A target band gap among crystals of space group C2/m that contain oxygen

Candidates: 13 crystals of space group C2/m that contain oxygen. Target band gap: 2.646 eV, within 0.200 eV. Method: r2SCAN in the unnamed plane-wave code, one candidate at a time. Earlier calculations give the formation energy of each candidate:

| candidate | formation energy (eV/atom) |
|---|---|
| GaInAg2O4 | -1.30 |
| Rb2CuAuO2 | -0.98 |
| SnCO4 | -1.13 |
| MgNb2O6 | -2.92 |
| MgSb2O6 | -1.74 |
| Sr4RhSbO8 | -2.41 |
| Ba2TaBiO6 | -2.77 |
| MgV2O6 | -2.66 |
| Sr4SnPbO8 | -2.43 |
| W2S5O | -0.51 |
| MgTa2O6 | -3.05 |
| Zn2Sn5O7 | -1.13 |
| AlNi2Cu3O6 | -1.39 |

The choice is guided by earlier results for crystals of space group C2/m that contain oxygen. There, a higher formation energy usually means a smaller band gap.

The first candidate is Zn2Sn5O7. Its band gap comes out at 0.678 eV.

Too low. Sr4RhSbO8, with a lower formation energy of -2.41 eV/atom, comes next. It yields 0.281 eV.

The rule of thumb fails for Sr4RhSbO8. The result moved away from the target. The formation energy is only a partial guide. To bring the result up, a candidate with a lower formation energy is needed. The next calculation is for MgTa2O6, with a formation energy of -3.05 eV/atom, and gives 5.022 eV.

The linear estimate calls for a formation energy near -2.73 eV/atom. The closest remaining candidate is Ba2TaBiO6, with -2.77 eV/atom. The result is 2.843 eV.

This crystal meets the target of 2.646 eV. The search stops.